The density of states near the Fermi level of crystals that contain niobium: a search for a target value

We search among 8 crystals that contain niobium for one whose density of states near the Fermi level equals 0.46 states/eV per atom to within 0.01 states/eV per atom. Each candidate is calculated in turn, using r2SCAN in VASP. Before these calculations, the crystal structures had been relaxed with a different method, namely rVV10. Each candidate's mean atomic mass, known beforehand, appears in the table that follows.

```
candidate           mean atomic mass (u)
NbFeSe2S2 (P-6m2)                   61.8
NbPtSe2S2 (C2/m)                    85.0
NbFeTe2Se2 (P-6m2)                  93.6
NbSi4Ge2C3 (P3m1)                   38.7
Nb3GeSnC3 (P3m1)                    63.3
NbVS4 (P-6m2)                       45.3
NbTeS (P-6m2)                       84.2
NbSe2 (P-3m1)                       83.6
```

For crystals that contain niobium, earlier results suggest that the mean atomic mass and the density of states near the Fermi level tend to rise together: a higher mean atomic mass mostly comes with a higher density of states near the Fermi level. This guides the choice of candidates. The first candidate is NbFeSe2S2, and its density of states near the Fermi level comes out as 0.62 states/eV per atom. That result is too high, so a crystal with a lower mean atomic mass comes next: NbVS4, whose mean atomic mass is 45.3 u. It gives 0.46 states/eV per atom. Because this result meets the target of 0.46 states/eV per atom within the tolerance, this crystal is the one the search was after.